**Controlling the in-plane stress of Ge8Se7S (Pm) through the biaxial strain in the (001) plane**

Calculations with rev-vdW-DF2 in VASP were used to establish the biaxial strain in the (001) plane at which Ge8Se7S (Pm) attained an in-plane stress of 1.143 GPa, with a tolerance of 0.200 GPa. The grid of settings comprised -2.4, -1.2, +1.2 and +2.4 % only.

At -2.4 %, the initial calculation yielded -2.682 GPa. The run so far had given a value that was too low. The next setting, +1.2 %, was taken on the side indicated because more stretching needs more tensile stress. It yielded 1.068 GPa. This was within the tolerance, and the search ended.